Locating a desired density among crystals that contain silicon

We screened 12 crystals that contain silicon for a density of 2.927 g/cm³, within 0.090 g/cm³, by calculating one candidate at a time with PBE+D3(BJ) in the unnamed plane-wave code. The following table contains the mean atomic mass of all candidates, which was known in advance.

```
candidate     structure  mean atomic mass (u)
MgSiN2            P-6m2                 20.10
CdSiN2            P-6m2                 42.13
SiSnS4            P-4m2                 45.84
SiPbO3             Cmcm                 56.66
SiGe2SnSe4S4         Pm                 61.35
SiSe2              Ibam                 62.01
SiGeP2             P3m1                 40.67
SiGeS4            P-4m2                 38.16
LiSiH3O3         Pna2_1                 10.76
Si2SnTe8C          P3m1                100.64
TiSiS4            P-4m2                 34.03
Ti3Si4SnS16       I-4m2                 36.98
```

Candidates were chosen according to earlier findings for crystals that contain silicon, in which a higher mean atomic mass mostly accompanied a higher density.

1. The search started with TiSiS4 and obtained 2.627 g/cm³.
2. To raise the result, we selected Ti3Si4SnS16, whose mean atomic mass of 36.98 u was higher, and obtained 2.817 g/cm³.
3. This result was too low, so a crystal with a higher mean atomic mass was taken next: SiGeS4, with 38.16 u, gave 2.980 g/cm³.

The search among crystals ended here, as this candidate matched the target within the tolerance.